From a set of 9 crystals that contain aluminium, a crystal with a mean nearest-neighbour distance of 2.192 Å, within 0.020 Å, is to be found. For this, PET-OMat-S+D3(BJ) calculations in UPET 0.3.1 are carried out on one candidate after another. The following table lists the candidates with their previously known mean atomic mass.

```
candidate,mean atomic mass (u)
Sc2Al2GaInN6 (Cm),34.4
AlGa5N6 (P3m1),38.3
AlInAs2 (R3m),72.9
YAlInN3 (C2/m),45.5
AlGaCuAgTe4 (I-4),97.3
Al2TeSe (R3m),65.1
ZnAl2S4 (spinel),35.4
AlClO (Pmmn),26.1
MgZrAl2O6 (P4/mmm),26.5
```

Earlier results show a trend for crystals that contain aluminium: those with a higher mean atomic mass mostly have a larger mean nearest-neighbour distance. Candidates are chosen with this in mind.

Beginning with MgZrAl2O6, the calculation yields a mean nearest-neighbour distance of 1.956 Å. To bring the result up, a candidate with a higher mean atomic mass is needed. The next calculation is for YAlInN3, with a mean atomic mass of 45.5 u, and gives 2.200 Å. This crystal is therefore the one sought, and the search ends here.